### Search over the biaxial strain in the (001) plane for a specified in-plane stress in Tl3GeF7 (P4/mbm)

At what biaxial strain in the (001) plane does the in-plane stress of Tl3GeF7 (P4/mbm) reach -0.66 GPa, to within 0.06 GPa? This is answered with a series of PBEsol calculations in GPAW 26.7.0. Calculations can be carried out only at -1.6, -0.8, +0.8 and +1.6 %, so any answer is restricted to these settings.

The first run, at +1.6 %, gives 0.54 GPa. At this point the result is too high. It is known that more stretching needs more tensile stress, so the search moves to -0.8 %, obtaining -0.30 GPa. A linear estimate from the last two results puts the target at roughly -1.83 %, so the next run is at -1.6 %. It gives -0.63 GPa. With this value inside the tolerance, the workflow finishes.